## Finding the right pressure for a chosen electronic permittivity in Al3AsP2 (P3m1)

For Al3AsP2 (P3m1), the aim is an electronic permittivity of 8.644, within 0.005. The question is what pressure gets there, and PBEsol calculations in VASP 6.6.1 answer it. Runs are possible at 0, 1, 2 and 4 GPa, and at no other settings.

The first run, at 4 GPa, gives 8.609. A shortfall at the very edge of the range tells us where not to look. The search therefore continues on the one remaining side with 2 GPa, which returns 8.647. With that, the target of 8.644 is met within the tolerance after two runs. For exactly 8.644, interpolation between the runs gives a setting of about 2.16 GPa.